Finding the share of Si replaced by Ge that gives Si (diamond) a chosen transverse speed of sound

At which share of Si replaced by Ge does the transverse speed of sound of Si (diamond) reach 2.70 km/s, within 0.10 km/s? Calculations with PET-OMAD-S in UPET answer this. Calculations can be run only at the settings 0, 37.5, 62.5, 75 and 100 %, so the answer has to be taken from among these values.

Starting at 0 %, the calculation gives 4.67 km/s. The search began at the edge of the available settings, where the result came out too high. This leaves one direction open, and the run with 62.5 % gives 3.21 km/s. The last two results, joined by a straight line, reach the target at about 84 %. A run at 75 %, the nearest setting, gives 3.03 km/s. Following a straight line through the last two runs, the target lies near 98 %. The next run uses 100 %, the nearest setting, and gives 2.73 km/s. This is within the tolerance of the target, so the search ends after four runs.

The runs described so far are gathered below, listed in the order in which they were performed.

```json
[
  {"share replaced (%)": 0, "transverse speed of sound (km/s)": 4.67},
  {"share replaced (%)": 62.5, "transverse speed of sound (km/s)": 3.21},
  {"share replaced (%)": 75, "transverse speed of sound (km/s)": 3.03},
  {"share replaced (%)": 100, "transverse speed of sound (km/s)": 2.73}
]
```